The question: at which biaxial strain in the (11-20) plane does the volume per atom of AlBP2 (R3m) reach 15.576 Å³, within 0.020 Å³? Calculations with PBEsol in Quantum ESPRESSO 7.5 answer it. Only the settings -1.5, -1, -0.5 and 0 % are open to us.

At 0 %, the first run yields 15.806 Å³.

At this point the value is too high. A known fact helps here: stretching a crystal usually gives it more volume. It points the search toward −0.5 %. The value for −0.5 % is 15.689 Å³.

The last two runs define a straight line. That line hits the target at roughly −0.98 %. The run at −1 %, the nearest setting, gives 15.575 Å³.

The target was 15.576 Å³. This result lies within the tolerance, so we stop after three runs.